We search 10 crystals that contain arsenic for one with a density of 6.7 g/cm³ to within 0.2 g/cm³. Candidates are calculated one after another using PBEsol in VASP. The mean atomic mass of each candidate is already known and is listed below.

```
candidate,mean atomic mass (u)
Zn2AlAg2As (P4mm),74.7
AlTlAsP (Pmn2_1),84.3
Ga5InAs6 (Pmm2),76.1
Sn3As2 (Pn-3m),101.2
HgSbAs (R3m),132.4
YAlAsP (R3m),55.4
Al3SbAsP (C222_1),51.4
Al5SbAs2P2 (P1),46.8
In3BAs2P2 (Pm),70.9
Ga5Sb4As (I-4),91.1
```

Earlier results for crystals that contain arsenic show a tendency for the density to be higher when the mean atomic mass is higher. This is used to guide the selection. Starting with YAlAsP, we obtain a density of 3.5 g/cm³. Since the result is too low, the next candidate should have a higher mean atomic mass. We choose Ga5Sb4As, with 91.1 u, and obtain 5.5 g/cm³. The value falls short of the target, so we turn to a higher mean atomic mass and calculate Sn3As2 (101.2 u), which yields 5.6 g/cm³. Because this is too low, the search moves to HgSbAs, a crystal with a higher mean atomic mass of 132.4 u. Its result is 8.4 g/cm³. For the wanted crystal, the guiding rule and the computed results point to a mean atomic mass in the range from 101.2 u to 132.4 u. None of the candidates not yet tried lies within that range, and so the search stops after the four runs. The nearest value we obtained was 5.6 g/cm³, for Sn3As2.